Using PBEsol in SIESTA 5.4.2, candidates from 16 crystals that contain tantalum are calculated one after the other until one has a formation energy within 0.10 eV/atom of -2.81 eV/atom. Already available for every candidate is the mean atomic mass, listed here.

| candidate | mean atomic mass (u) |
|---|---|
| HfTaSi (P3_212) | 129.17 |
| ZrTa5C6 (P-3m1) | 89.00 |
| Ta2NbVO8 (Imm2) | 52.81 |
| TaSb2 (C2/m) | 141.49 |
| TaNbH2O6 (R3) | 37.19 |
| TiTa2Al9 (C2/m) | 54.38 |
| TaRhO4 (I4_1md) | 57.98 |
| ZrTaSi2 (Pmmm) | 82.09 |
| TaNi2PtSi4 (Pm) | 75.72 |
| TaW2Mo3C6 (P3m1) | 75.71 |
| TaW3Si8 (Pmmm) | 79.76 |
| BaCa2Ta3O9 (P-3m1) | 60.29 |
| Ba2TaAsO6 (Pmm2) | 62.65 |
| TaCo2Rh (P4/mmm) | 100.43 |
| TaNb4N5 (I4/mmm) | 62.26 |
| Ta2WC3 (Cmcm) | 96.96 |

Earlier results for crystals that contain tantalum show that those with a higher mean atomic mass mostly have a higher formation energy. This guides the choice among the candidates.

TaNb4N5 is calculated first and gives -1.39 eV/atom. With the value too high, Ta2NbVO8 comes next for its lower mean atomic mass of 52.81 u, and it gives -2.83 eV/atom. This is the crystal we were looking for, so the search stops here.